Which of 12 films with (11-20) faces that contain oxygen has a work function of 3.22 eV within 0.08 eV? To answer this, candidates were calculated one after another using PBEsol as implemented in VASP. Earlier calculations provide the mean nearest-neighbour distance for every candidate. These values are collected in the following table.

| candidate | crystal structure | film | mean nearest-neighbour distance (Å) |
|---|---|---|---|
| CoPtO2(11-20) | R-3m | 7.0 Å | 1.8856 |
| Ga2CO(11-20) | P3m1 | 6.6 Å | 1.9139 |
| CoPdO2(11-20) | R-3m | 7.0 Å | 1.8773 |
| Ti2NO(11-20) | R-3m | 4.5 Å | 2.0119 |
| MgFeO2(11-20) | R-3m | 4.4 Å | 2.0169 |
| CoPtSeO(11-20) | R3m | 4.6 Å | 1.9948 |
| TiSbO3(11-20) | R3m | 8.5 Å | 1.9159 |
| LiNiSO(11-20) | R3m | 6.1 Å | 1.9309 |
| Mg2ZnCdO4(11-20) | R-3m | 4.6 Å | 2.0704 |
| ZnCuO2(11-20) | P3m1 | 9.6 Å | 1.8942 |
| LiOsO3(11-20) | R3c | 5.0 Å | 1.8703 |
| Na2LiSbO4(11-20) | P-6m2 | 9.0 Å | 1.9951 |

Among films with (11-20) faces that contain oxygen, a larger mean nearest-neighbour distance has in earlier results mostly gone with a smaller work function. The selection of candidates was guided accordingly. The first candidate is LiOsO3(11-20), for which the work function comes out at 5.20 eV. The value lies above the target. The next candidate, MgFeO2(11-20), has a larger mean nearest-neighbour distance of 2.0169 Å and yields 3.23 eV. This crystal meets the requirement, and no further candidates were examined.